The aim is a lattice thermal conductivity at 300 K of 7.5 W/(m K) for BaMg2Sb2 (P-3m1), within 0.2 W/(m K), and the pressure needed for it is determined by calculation (PBEsol, VASP). The runs are limited to 0, 1.5, 3 and 4.5 GPa, and no other settings can be calculated.

A first run was made at 3 GPa, giving 8.6 W/(m K). The result is too high. Since one run does not show which way to go, a second run was made at 1.5 GPa, giving 7.6 W/(m K). As the target is reached within the tolerance, the search is stopped. Two runs were made in all.